Which of these 12 crystals that contain iridium has a density of states near the Fermi level of 0.626 states/eV per atom, give or take 0.030 states/eV per atom? One candidate at a time, AM05 calculations in VASP 6.6.1 answer that. Structures came from an earlier relaxation with PBEsol.

For all candidates, the mean atomic mass is known beforehand:

<table>
<tr><th>candidate</th><th>mean atomic mass (u)</th></tr>
<tr><td>IrRu3 (Pmm2)</td><td>124</td></tr>
<tr><td>Nb3Ir (Pm-3n)</td><td>118</td></tr>
<tr><td>Co2Pd2IrSi5 (P4mm)</td><td>66</td></tr>
<tr><td>NiIrRu2 (Pmm2)</td><td>113</td></tr>
<tr><td>CoIrW (Imma)</td><td>145</td></tr>
<tr><td>IrMo3 (Pmm2)</td><td>120</td></tr>
<tr><td>Co3Ir (Pmm2)</td><td>92</td></tr>
<tr><td>Cu6PtIr3 (P-6m2)</td><td>115</td></tr>
<tr><td>IrO2 (I4_1/amd)</td><td>75</td></tr>
<tr><td>Al4CoIr (Cmmm)</td><td>60</td></tr>
<tr><td>TaCoIr (Imma)</td><td>144</td></tr>
<tr><td>PtIrSiGe (Pm)</td><td>122</td></tr>
</table>

The choice is guided by a trend seen in earlier results for crystals that contain iridium: a higher mean atomic mass mostly goes with a higher density of states near the Fermi level. The first candidate is Cu6PtIr3, and its density of states near the Fermi level comes out as 0.940 states/eV per atom. Too high. Moving to a lower mean atomic mass, the next candidate is Co3Ir at 92 u, giving 1.152 states/eV per atom. That moved away from the target for Co3Ir, so the rule based on mean atomic mass clearly has limits. Since the result is above the target, I picked Al4CoIr, with a lower mean atomic mass of 60 u, and got 0.429 states/eV per atom. From a linear estimate, the target should be near a mean atomic mass of 69 u. Among the remaining crystals, Co2Pd2IrSi5 (66 u) is closest and gives 0.586 states/eV per atom. The last two results, joined by a straight line, reach the target at a mean atomic mass of about 68 u. So next is IrO2, with 75 u, giving 0.597 states/eV per atom. It falls within the tolerance, so the crystal has been found.